### Screening crystals of space group Fm-3m that contain hydrogen for a target volume per atom

15 crystals of space group Fm-3m that contain hydrogen are candidates. Goal: volume per atom 9.77 Å³ within 0.90 Å³. The volume per atom of each is computed in turn with PBE in VASP 6.6.1. The mean atomic mass of each candidate is already known:

| candidate | mean atomic mass (u) |
|---|---|
| Cu3H | 47.91 |
| CuOsH6 | 32.48 |
| LaH3 | 35.48 |
| AlH7 | 4.25 |
| Zr2PbH6 | 43.97 |
| PtH6C2 | 25.02 |
| PbH6 | 30.46 |
| OsH6 | 28.04 |
| Ba8H | 122.18 |
| Mg2ZrH6 | 16.21 |
| HgH3 | 50.90 |
| WHCl6 | 49.69 |
| Zr2TiH6 | 26.26 |
| TiH6 | 7.70 |
| Rh8H | 91.59 |

The choice relies on earlier results for crystals of space group Fm-3m that contain hydrogen: where the mean atomic mass is higher, the volume per atom is mostly larger. Candidate 1, LaH3: volume per atom 10.78 Å³. A candidate with a lower mean atomic mass should bring the value down. The next one is CuOsH6, whose mean atomic mass is 32.48 u, and it gives 9.58 Å³. This meets the target. Result: CuOsH6, 9.58 Å³, after two runs.